Sought: the biaxial strain in the (001) plane at which GaAlAs2 (P-4m2) has a volume per atom of 23.400 Å³, within 0.020 Å³. Calculations with PBE in VASP. Runs are possible only at -1.5, -1, -0.5 and 0 %.

At 0 % the value is 23.649 Å³. The result is too high, and stretching a crystal usually gives it more volume. The search therefore continues with −0.5 %, giving 23.519 Å³.

A straight line through the last two results points to about −0.96 %. The nearest setting, −1 %, gives 23.386 Å³. The search is complete after three runs, as this result lies within tolerance.